This entry looks for the pressure at which SiGeSn2 (P-4m2) has a mean nearest-neighbour distance of 2.5414 Å, within 0.0040 Å. The runs use PBEsol in GPAW. Only 0, 1.5, 3, 4.5 and 6 GPa can be used as settings.

The search starts at 0 GPa. The result there is 2.6125 Å. So far the result is too high. Since pressure usually brings the atoms closer together, the search moves to 3 GPa. The value there is 2.5714 Å.

The next setting comes from a straight line through the last two runs, which gives about 5.2 GPa. The nearest available choice is 4.5 GPa. The run there gives 2.5543 Å. A straight line through the last two runs reaches the target at about 5.6 GPa. The nearest available setting is 6 GPa. It gives 2.5387 Å. The result meets the target within the tolerance. No further runs are needed.